Which of 11 crystals of space group I-4 that contain oxygen has an elastic constant C11 of 127 GPa, within 10 GPa? We calculate the elastic constant C11 with SevenNet-0 in SevenNet, one candidate at a time. The table lists the formation energy of every candidate, taken from earlier calculations.

```
candidate,formation energy (eV/atom)
ZrHfTiGeO8,-2.935
YTaSi2O8,-2.922
Zr2HfSiO8,-3.246
ZrHfGe2O8,-2.590
Zr2NbSiO8,-2.939
Zn4SiSnO8,-1.723
ZnAgAsO4,-1.106
HfZn4SiO8,-2.100
Zn4SiGeO8,-1.823
Cd4SiGeO8,-1.621
Hf2SiGeO8,-2.895
```

Among crystals of space group I-4 that contain oxygen, earlier results show that a higher formation energy mostly goes with a lower elastic constant C11. This guides the choice. We start with ZrHfGe2O8. Its elastic constant C11 comes out as 365 GPa. Since the value is too high, we choose ZnAgAsO4, whose formation energy is higher at -1.106 eV/atom. Its result is 77 GPa. The result stays under the target. The next candidate, Cd4SiGeO8, has a lower formation energy (-1.621 eV/atom) and gives 94 GPa. The result falls short of the target. We move to a lower formation energy and pick Zn4SiGeO8 (-1.823 eV/atom), which gives 150 GPa. From a straight line through the last two points, the target falls at a formation energy of about -1.740 eV/atom. We take Zn4SiSnO8 (-1.723 eV/atom), the nearest one left, and get 133 GPa. This is the crystal sought. The search takes five runs in all.